Finding a crystal of a chosen electron affinity among films with (010) faces

The 11 candidates are films with (010) faces, and the aim is an electron affinity of 2.522 eV within 0.070 eV. Calculations use PBE in GPAW, one candidate per run. Structures were relaxed beforehand with r2SCAN, not with the method used here. Known band gap of the candidates, from previous calculations:

| candidate | crystal structure | film | band gap (eV) |
|---|---|---|---|
| In3SbP2(010) | Imm2 | 19.3 Å | 0.330 |
| CaCl2(010) | Pnnm | 9.7 Å | 5.187 |
| SiGe3(010) | Imm2 | 19.6 Å, H-capped | 0.293 |
| Au2O3(010) | Fdd2 | 6.4 Å | 0.194 |
| GaAlSb2(010) | Pmc2_1 | 22.5 Å | 0.626 |
| Ga3Sb2As(010) | Imm2 | 12.7 Å | 0.365 |
| Ta2O5(010) | Cmmm | 6.6 Å | 1.730 |
| CaC2(010) | C2/c | 4.1 Å | 3.380 |
| MgPbS2(010) | Pmmn | 17.1 Å | 1.483 |
| Zn2BeSeS2(010) | Imm2 | 5.6 Å | 2.355 |
| Ga3Sb2P(010) | Imm2 | 12.5 Å | 0.337 |

Previous results for films with (010) faces indicate that a larger band gap mostly comes with a smaller electron affinity. Candidates were chosen with this in mind. First candidate: Ga3Sb2P(010). Result: 4.037 eV. The result is too high, so a crystal with a larger band gap is taken next: Zn2BeSeS2(010), with 2.355 eV. It gives 3.364 eV. A straight line through the last two results puts the target at a band gap of about 4.880 eV. Of those left, CaCl2(010) comes nearest (5.187 eV) and gives 2.490 eV. The crystal sought has been found.